Which of these 9 crystals of space group I-4 that contain arsenic has a volume per atom of 27.06 Å³, within 0.10 Å³? We find out by running PBEsol in VASP on one candidate at a time.

We start with what we have, the mean atomic mass of every candidate:

```
candidate   mean atomic mass (u)
Al4Sb2AsP                   57.2
MgZnSn2As4                  78.3
MgHgGe2As4                  83.7
ZnCdPb2As4                 111.5
MgCdSn2As4                  84.2
NbAsS4                      49.3
MgHgSn2As4                  95.3
Ga5Sb4As                    91.1
GaIn4As5                    90.4
```

Here the mean atomic mass helps us. For crystals of space group I-4 that contain arsenic, earlier results show that a higher mean atomic mass mostly means a larger volume per atom, so we pick candidates accordingly.

We try Al4Sb2AsP first and find 25.17 Å³. Since we're below the target, we try GaIn4As5, with its higher mean atomic mass of 90.4 u. It gives 27.04 Å³. That is the one we want, so we stop the search after two runs.